The task is to find the biaxial strain in the (110) plane at which Fe7Co4Ni3 (P4/mmm) has a strain normal to the plane of 0.9 %, to within 0.2 %. Calculations with PBEsol, run in the unnamed plane-wave code, are used for this. For this question, the available settings are -2.4, -1.2, +1.2 and +2.4 % only.

The search starts at −2.4 %. The result there is 1.8 %. So far the value is too high. It is known that a crystal that is stretched in a plane usually gets thinner across it. The search therefore moves to +1.2 %, with the result −1.0 %.

A straight line through the last two runs reaches the target at about −1.2 %. The nearest available setting is −1.2 %, which gives 0.9 %. The target is reached within the tolerance after three runs, and the search ends here.